In this section I look among 12 crystals of space group Pm-3n for one whose lattice parameter a is 4.54 Å, to within 0.02 Å. Each candidate was calculated in turn with PET-OMat-S, using UPET.

For each candidate the mean atomic mass is already known. It is listed in the following table.

```
candidate,mean atomic mass (u)
V3Au,87.45
VGa3,65.03
GaMo3,89.39
LiTa3,137.45
Ta3Si,142.73
Ta3Sn,165.39
Mn3Ga,58.63
Ta3Ge,153.87
IrMo3,120.02
Nb3Si,76.70
Ta3Pb,187.51
TiGe3,66.44
```

In earlier results for crystals of space group Pm-3n, the mean atomic mass and the lattice parameter a have mostly risen together, a higher mean atomic mass going with a larger lattice parameter a. I follow this trend in picking the next candidate.

For Ta3Si, the first candidate, I obtain 5.13 Å. This is too high, so I turned to a crystal with a lower mean atomic mass: Mn3Ga, whose mean atomic mass is 58.63 u. It gives 4.53 Å. I stop here, since this crystal meets the target of 4.54 Å.